# ZnSiN2 (P3m1): finding the strain along [0001] under uniaxial stress that gives a chosen volume per atom

Using PBEsol in VASP, I searched for the strain along [0001] under uniaxial stress that brings the volume per atom of ZnSiN2 (P3m1) to 10.39 Å³, within 0.01 Å³. The settings are limited to -1, -0.5, 0, +0.5 and +1 %, so any run has to use one of them.

The search began at 0 %, with a result of 10.45 Å³.

The current value is too high. Stretching a crystal usually gives it more volume, so I chose -0.5 % as the next setting. It gave 10.42 Å³.

A linear estimate from the last two runs points to about -1.00 %. I used -1 %, the closest available setting, and it gave 10.39 Å³.

Since this lies within the tolerance, no further runs were needed. The search took three runs in total.